At which share of Se replaced by As does the lattice parameter c of Bi2Se3 (R-3m) reach 28.12 Å, within 0.01 Å? We answer this with PBE+D3(BJ) calculations in Quantum ESPRESSO. The settings available for the runs are 0, 4.76, 8.33 and 16.67 %, and no others.

At 8.33 %, the first result is 28.16 Å. Too high so far. To learn which way to move, we add a run at 0 %, which gives 28.38 Å.

The last step made things worse, so the next setting, 16.67 %, lies on the other side. It gives 28.12 Å. This meets the target of 28.12 Å within the tolerance. The search is complete.